The goal was to identify which of 10 crystals of space group Pm has a band gap of 3.060 eV to within 0.050 eV. For this purpose, the band gap was calculated with PBE in CP2K, one candidate after another. Prior to these calculations, the crystal structures were relaxed with PBEsol.

As a guide to the search, the table below lists the mean atomic mass of each candidate, which is already known.

| candidate | mean atomic mass (u) |
|---|---|
| CdCu3O4 | 45.88 |
| CdGeH2O4 | 31.38 |
| HgSiH2O4 | 36.84 |
| Ta3CrCN3 | 81.11 |
| Ta3NbSe10 | 101.82 |
| Zn3CdO4 | 46.57 |
| CsLiH2O2 | 28.98 |
| AlCd2Pd | 89.56 |
| SiGe5Sb8 | 97.52 |
| CoNi3Si3Ge | 48.99 |

For crystals of space group Pm, a higher mean atomic mass has mostly been found alongside a smaller band gap in earlier results, which informed the order in which candidates were examined.

For the first candidate, CdCu3O4, we obtain a band gap of 0.000 eV. The value falls short of the target, and we therefore selected CsLiH2O2, whose mean atomic mass of 28.98 u is lower. Its calculation gives 3.058 eV. With agreement within the tolerance, this crystal is the one sought, found after two runs.